This section follows a search for the biaxial strain in the (001) plane at which the in-plane stress of ZrHfO4 (Pc) equals 4.94 GPa within 1.00 GPa, using PBE in VASP 6.6.1. Runs exist for -3, -1.5, +1.5 and +3 % and for no other settings, so the question has to be answered on this grid.

A first calculation at -1.5 % yields -5.92 GPa. Our current result is too low. We know from physics that more stretching needs more tensile stress. This points to +3 % as the next setting, and the calculation gives 10.43 GPa. A straight line through the last two runs reaches the target at about +1.5 %. The nearest setting available is +1.5 %, which gives 5.54 GPa. The result therefore meets the target of 4.94 GPa within the tolerance, and we end the search.